**Co5Pd2 (R-3m): lattice parameter b against share of Pd replaced by Ag**

Co5Pd2 (R-3m): vary share of Pd replaced by Ag until the lattice parameter b is 2.6433 Å (tolerance 0.0020 Å). Calculated with EAM using LAMMPS. Runs are available only at 0, 25, 50, 75 and 100 %.

At 100 %: 2.6561 Å. Result of the first run is above the target. That run already sat at the limit of the range, so the search can only move one way. 50 % gives 2.6310 Å. Estimate by straight line: 75 %. Next run at 75 %: 2.6434 Å. The result is close enough to 2.6433 Å. Search ends.